Tuning the density of states near the Fermi level of NbAsP (C2/m) by varying the thickness of a film with (100) faces

For NbAsP (C2/m), which thickness of a film with (100) faces gives a density of states near the Fermi level of 0.56 states/eV per atom, to within 0.01 states/eV per atom? Calculations with PBEsol, run in GPAW, will tell us. The runs are restricted to 4, 7.9, 11.9 and 15.8 Å, and no other settings can be used.

At 7.9 Å, the first calculation gives 0.42 states/eV per atom.

This is too low. With only one run it is not clear which way to go, so a second run is made at 4 Å. It gives 0.56 states/eV per atom.

This is within the tolerance, so the search stops here.